A step-by-step search among crystals that contain oxygen for a target electronic permittivity

The target is an electronic permittivity of 2.3, with a tolerance of 0.2. There are 12 crystals that contain oxygen to choose from. We calculate them one at a time, with PBE+D3(BJ) in VASP 6.6.1. Before we start, let us look at what is known. Earlier calculations provide the minimum direct gap of each candidate. The table lists them.

\begin{tabular}{lr}
\hline
candidate & minimum direct gap (eV) \\
\hline
Na2SO4 (Fddd) & 5.2 \\
Sb2IBrO2 (P4mm) & 1.6 \\
TeSeO6 (C2) & 2.2 \\
MoSnTeO8 (P3m1) & 1.5 \\
MgCdH4O4 (C2/m) & 3.0 \\
LaIO (P4/nmm) & 3.2 \\
CrMoO6 (Pm) & 2.3 \\
SnO2 (CdI2 type) & 1.8 \\
CaH2O2 (P-3m1) & 4.3 \\
AlBiO3 (R3c) & 3.0 \\
NaHO (P2\_1/m) & 3.4 \\
LiS2ClO2 (Imm2) & 2.1 \\
\hline
\end{tabular}

The minimum direct gap is a good guide here. For crystals that contain oxygen, earlier results show that a larger minimum direct gap mostly means a lower electronic permittivity. We choose candidates with this in mind.

1. The first candidate is Sb2IBrO2. Its electronic permittivity comes out as 8.3.
2. The target is lower than this. We move to a crystal with a larger minimum direct gap. That is Na2SO4, at 5.2 eV. The result is 2.3.

So this crystal matches the target of 2.3. We can stop the search now.